## Volume per atom of crystals of three elements and selection of a candidate

A crystal with a volume per atom of 14.17 Å³, within a tolerance of 0.50 Å³, is sought among 10 crystals of three elements. Calculations are performed one crystal at a time, with PET-OMat-S in UPET 0.3.1.

The mean atomic mass is known for all candidates, as shown in the table.

| candidate | mean atomic mass (u) |
|---|---|
| Hf4SeS7 (R3m) | 84.8 |
| Zr3WO8 (P1) | 48.8 |
| Zr3HfN4 (P4/mmm) | 63.5 |
| VMnB4 (Pmmm) | 24.9 |
| Mn3Fe3Sn2 (P4mm) | 71.2 |
| TiTa2Si2 (P4/mbm) | 93.2 |
| Co2NiSi3 (P-3m1) | 43.5 |
| Al3Ga2P5 (C2) | 37.5 |
| Cd2HgTe3 (P3m1) | 134.7 |
| Co2AgPd (P-6m2) | 83.0 |

In earlier results for crystals of three elements, the mean atomic mass and the volume per atom mostly rise together: a higher mean atomic mass goes with a larger volume per atom. This trend is used in selecting the next candidate.

VMnB4 was calculated first and yielded 7.72 Å³.

To bring the value up, the next pick had a higher mean atomic mass. It was Zr3WO8, whose mean atomic mass was 48.8 u, and the result was 11.96 Å³.

Joining the last two results by a straight line, the target corresponds to a mean atomic mass of approximately 61.3 u. The calculation for Zr3HfN4, the nearest remaining candidate at 63.5 u, gave 12.01 Å³.

As the last result is too low, Mn3Fe3Sn2, with a higher mean atomic mass (71.2 u), was calculated next and gave 14.11 Å³.

With this result inside the tolerance, the search among the crystals was concluded after four runs.